The question is at which biaxial strain in the (001) plane the strain normal to the plane of TaNb3VN5 (Cm) reaches -0.91 %, within 0.10 %. We answer it with PBEsol calculations in VASP 6.6.1. The set of possible runs is limited to -2, -1, +1 and +2 %.

At +1 %, the first calculation comes out at -0.58 %.

The current value is too high. It is known that a crystal that is stretched in a plane usually gets thinner across it. Following that, the next setting is +2 %, with a result of -1.13 %.

The search ends without a match. Settings +1 % and +2 % are neighbours, and the target of -0.91 % lies between their results, but neither result is within the tolerance. The closer of the two is +2 %, at -1.13 %. Drawing a straight line between the two results, the target would be reached at about +1.6 %.